# Finding the biaxial strain in its plane that gives SnTeSe (single layer) a chosen maximum zone-centre phonon frequency without LO shift

My aim was to find the biaxial strain in its plane for which the maximum zone-centre phonon frequency without LO shift of SnTeSe (single layer) comes to 226.12 cm⁻¹ with an accuracy of 0.50 cm⁻¹. I did this with r2SCAN in GPAW. Only 0, +1.2, +2.4 and +3.6 % could be used as settings in my runs.

For a starting point I chose +2.4 %. This gave 221.06 cm⁻¹. Since the result was too low and a single run did not show the direction, I ran a second calculation at +1.2 %, which gave 224.80 cm⁻¹. To go further in the same direction, I ran 0 % next and obtained 226.14 cm⁻¹. That is close enough to the target of 226.12 cm⁻¹, and the search ended after three runs.

The runs I made, listed in the same order as I did them, are shown in this table.

| strain (%) | max. phonon at Γ, no LO shift (cm⁻¹) |
|---|---|
| 2.4 | 221.06 |
| 1.2 | 224.80 |
| 0 | 226.14 |